The question was what strain along [001] under uniaxial stress brings the band gap of Ti2SnPb3O9 (Cm) to 3.52 eV, give or take 0.01 eV. I searched for the answer with HSEsol in VASP. The crystal structures I started from were relaxed with r2SCAN. I can't choose the setting freely. The runs can be done at -4.5, -3, -1.5 and 0 % and at no other values.

I started at 0 % and got 3.55 eV.

The value from my first run was too high, and that run had used the last setting available in that direction. That left one side only, so I tried -1.5 % and got 3.51 eV. Close enough to the target, so I stopped here.